The following question is considered: at which biaxial strain in the (001) plane is a density of 5.75 g/cm³ obtained for LaS (rock salt), within 0.01 g/cm³? It is answered by calculations with PET-OMat-S in UPET 0.3.1. The settings open to calculation are restricted to -2.4, -1.6, -0.8 and 0 %.

The starting point is 0 %, for which 5.59 g/cm³ is found.

The value obtained so far is too low. Since stretching a crystal usually lowers its density, the next run is made at -1.6 %, which gives 5.75 g/cm³.

Since this falls within the tolerance, the search is complete, two runs having been made.